## Strain along [111] under uniaxial stress needed to reach a target volume per atom in CrRh3 (Cu3Au type)

For CrRh3 (Cu3Au type), the question is which strain along [111] under uniaxial stress gives a volume per atom of 13.379 Å³, within 0.020 Å³. Calculations with PBEsol, run in VASP, are used to answer it. The data set covers the settings 0, +1.2, +2.4 and +3.6 % and no others.

Run one is made at 0 %. It gives 13.065 Å³.

The value so far is too low. Since stretching a crystal usually gives it more volume, the next setting to try is +1.2 %, which gives 13.167 Å³.

A straight line through the last two runs reaches the target at about +3.7 %. The nearest available setting is +3.6 %, which gives 13.385 Å³.

This meets the target within the tolerance, and the search stops after three runs.